The aim here is to find, among 14 crystals of 5 elements, one with a maximum zone-centre phonon frequency without LO shift of 510.9 cm⁻¹ to within 20.0 cm⁻¹. Each candidate is calculated in turn using PET-OMat-S in UPET.

Each candidate's volume per atom has been calculated before, and the values are gathered here.

```
candidate,volume per atom (Å³)
AlGaIn2Sb3As (Cm),31.414
Zn2Be2Te2SeS (P3m1),22.536
HfTiNbRuN4 (P2/m),10.616
SrMgZrVO6 (F-43m),12.764
CaScBiTe2Se2 (P2/m),30.712
GePbSb2TeSe4 (Cm),30.309
MnCuAgSiTe4 (I-4),29.252
Cd2Ge2Te2SeS (Pmm2),27.180
Mg3Zn3TeSe3S2 (P31m),25.013
InGeSnSb3Te8 (Pm),31.686
Zn4Si2GeSnN8 (P1),11.648
Zr2PdPtSiGe (Pmm2),19.365
Co3W3Si2GeSn (Pm),14.790
Y4Sc2GaInN8 (Pm),13.090
```

Among crystals of 5 elements, earlier results indicate that the volume per atom and the maximum zone-centre phonon frequency without LO shift tend to move in opposite directions. This is used to guide the choice.

We begin with Zn4Si2GeSnN8, whose maximum zone-centre phonon frequency without LO shift comes out as 821.9 cm⁻¹.

With the result above the target, we try Zn2Be2Te2SeS, whose volume per atom of 22.536 Å³ is larger. Its result is 489.2 cm⁻¹.

From a linear estimate based on the last two results, the target lies at a volume per atom of about 21.826 Å³. Among those left, Zr2PdPtSiGe is nearest (19.365 Å³) and gives 281.2 cm⁻¹.

Against the rule of thumb, the result for Zr2PdPtSiGe moved away from the target, so the volume per atom is clearly not all that counts. The search continues. Since the result is below the target, the next candidate should have a smaller volume per atom. We pick Y4Sc2GaInN8 (13.090 Å³), which gives 586.4 cm⁻¹.

A linear estimate through the two most recent results gives a volume per atom of about 14.642 Å³. Of the candidates still available, Co3W3Si2GeSn lies nearest at 14.790 Å³, and its result is 497.9 cm⁻¹.

It therefore matches the target of 510.9 cm⁻¹, and the search is complete.